We want to know the share of V replaced by Mo at which V2C (CdI2 type) has a volume per atom of 12.23 Å³, to within 0.08 Å³. The runs below were done with r2SCAN in the unnamed plane-wave code. Results can be looked up for the settings 0, 25, 50, 87.5 and 100 %, but not for any intermediate setting.

The search begins with a run at 0 %. The result is 10.76 Å³. The first run was made at an extreme setting, and the result was below the target. Only one side of the range is left to try. With 25 % the value is 11.20 Å³. A straight line through the last two runs reaches the target at about 84 %. The nearest setting available is 87.5 %, which gives 12.28 Å³. With this result the target of 12.23 Å³ is met, and the search ends.